A target mean nearest-neighbour distance among crystals of space group I-4m2

The aim is to find, among 14 crystals of space group I-4m2, one with a mean nearest-neighbour distance of 2.553 Å (tolerance 0.040 Å). Each candidate is calculated in turn with MACE-MPA-0 in MACE. The mean atomic mass is already known for all candidates:

| candidate | mean atomic mass (u) |
|---|---|
| Ga2BAsP2 | 48 |
| VRuN | 55 |
| Cd3SeS2 | 80 |
| NbAlSiGeO8 | 29 |
| InPbBiTe4 | 149 |
| GaIn2As3 | 87 |
| KFeNiAs2 | 61 |
| SrVNiAs2 | 69 |
| ScGeSbTe4 | 107 |
| Si3GeC2 | 30 |
| Zr2SiSnO8 | 38 |
| Ti3NiPt2Ge3 | 90 |
| AlGa2As3 | 65 |
| Ga2InSb3 | 103 |

For crystals of space group I-4m2, earlier results mostly pair a higher mean atomic mass with a larger mean nearest-neighbour distance, and this guides the search. First up is Ga2InSb3: 2.723 Å. Above the target, hence Ti3NiPt2Ge3 next, whose mean atomic mass of 90 u is lower. Result: 2.530 Å. The target, 2.553 Å, is met within tolerance, so the search ends with this crystal after two runs.